The width of the top valence band of MoTe2 (P6_3/mmc) depends on the uniaxial strain along z. Which uniaxial strain along z gives 1.04 eV, within 0.01 eV? PBEsol calculations in the unnamed code are used to find out. Runs are available only at 0, +1.2, +1.8, +2.4 and +3 %.

At +3 %, the first run gives 0.95 eV.

Since the first value was too low and came from an end setting, the search can only move one way. It moves to +1.8 %, which gives 1.04 eV. This is within the tolerance. The search ends.